Which of 11 single layers has a work function of 4.94 eV, within 0.04 eV? We calculate the work function for one candidate at a time with r2SCAN+D3(BJ) in the unnamed code. For each candidate, the mean nearest-neighbour distance is available from previous calculations and is listed below.

```
candidate,mean nearest-neighbour distance (Å)
CuTe,2.585
ZrHfV2Se8,2.565
NbSnSeS3,2.476
TiSe2,2.549
NbMoS4,2.422
Zr2TiTe6,2.837
Nb2W2MoS10,2.413
Hf3TiTe8,2.837
Zr2Te3Se,2.818
HfTaNb2S8,2.470
TaWMoS6,2.411
```

Earlier results for single layers show that those with a larger mean nearest-neighbour distance mostly have a smaller work function, and we use this to guide the choice.

For the first candidate, TaWMoS6, the calculation gives 5.90 eV. To bring the result down, we choose Zr2Te3Se, whose mean nearest-neighbour distance is larger at 2.818 Å. The calculation gives 5.00 eV. The value is too high. Zr2TiTe6 has a larger mean nearest-neighbour distance, namely 2.837 Å, so it comes next, giving 4.95 eV. The value agrees with the target within the tolerance, and the search is complete after three runs.